This section searches for the biaxial strain in the (001) plane that gives ZnCd4Te5 (Imm2) a volume per atom of 32.696 Å³, with a tolerance of 0.040 Å³. All runs use PET-OMAD-S, as implemented in UPET. Calculations are available only at -3, -2, -1 and 0 %.

The search begins at 0 %, with a result of 32.906 Å³. So far the value is too high. The next setting, -2 %, is chosen on the side indicated by the fact that stretching a crystal usually gives it more volume, and it gives 32.429 Å³. Drawing a straight line through the last two results gives about -0.9 % for the target. We use -1 %, the nearest available setting, and obtain 32.671 Å³. With this result inside the tolerance, the search is complete after three runs.